# Ga8Se5S3 (P3m1): the pressure that gives a chosen band gap

The band gap of Ga8Se5S3 (P3m1) should reach 2.113 eV within 0.020 eV. The pressure is varied to find the point. Method: G0W0@r2SCAN, program: VASP 6.6.1. Relaxation of the structures preceded these runs and used HSE06+D3. The available settings are 0, 0.5, 1 and 2 GPa. No others can be run.

At 0 GPa, the first calculation gives 2.351 eV. Run one was at an extreme setting. The value was above the target. Only one direction is left to search. 1 GPa was tried next. Result: 2.110 eV. This is within the tolerance. The search ends here. Between the runs, interpolation gives about 0.988 GPa for exactly 2.113 eV.